I search for the pressure that gives In2Au (antifluorite) a density of 10.551 g/cm³, within 0.030 g/cm³. The runs use PBEsol in VASP 6.6.1. The available runs cover 0, 1, 2, 3 and 4 GPa, with nothing in between.

At 0 GPa, the first run comes out at 10.146 g/cm³.

So far the value comes out too low. I choose 1 GPa next because pressure raises the density, and it gives 10.285 g/cm³.

Drawing a straight line through the last two results, I expect the target near 2.9 GPa. I run the nearest available setting, 3 GPa, and get 10.536 g/cm³.

That is within the tolerance, and the search stops here.